Which biaxial strain in the (0001) plane gives MgNi2O3 (P-3m1) a density of 5.798 g/cm³, within 0.010 g/cm³? We find out by calculation with PBEsol in Quantum ESPRESSO. Only the settings -3, -2, -1 and 0 % are open to us.

At -1 %, the first run yields 5.863 g/cm³.

At this point the value is too high. A known fact helps here: stretching a crystal usually lowers its density. It points the search toward 0 %. The value for 0 % is 5.801 g/cm³.

The result is close enough to 5.798 g/cm³. The search is complete after two runs.